This section determines, by calculation with CHGNet 0.3.0 in the chgnet package, the strain along [100] under uniaxial stress that gives Mn2AlB2 (Cmmm) a transverse strain of 0.757 % to within 0.080 %. At settings other than -2.4, -1.2, +1.2 and +2.4 %, no runs could be done.

The calculation at +2.4 % serves as a starting point and gives -0.894 %. The current result is too low, and a crystal that is stretched in one direction usually shrinks across it. This fixes the side on which the next setting is chosen. At -1.2 % the calculation gives 0.394 %. A linear estimate from the last two results places the target near -2.2 %. The run is made at -2.4 %, the closest available setting, and yields 0.720 %. This result is close enough to the target of 0.757 %, so the search stops here, after three runs in total.